**Dependence of the band gap of AlCl3 (single layer) on biaxial strain in its plane**

Calculations with PBE, performed in VASP, were used to establish at which biaxial strain in its plane the band gap of AlCl3 (single layer) came to 5.36 eV within a tolerance of 0.01 eV. No settings other than 0, +1, +2 and +3 % could be used for the runs.

The search began at 0 %, where the result was 5.54 eV. Because the opening run sat at an extreme of the range and its result exceeded the target, the search continued from the one side left open. Setting +1 % was tried next and yielded 5.47 eV. Drawing a straight line through the two most recent results gave an estimate of about +2.6 %. At +3 %, the nearest setting available, the value was 5.24 eV. A straight line through the last two results reached the target at about +2.0 %. The nearest available setting was +2 %, which gave 5.36 eV. The value was within the tolerance, so the search concluded after four runs.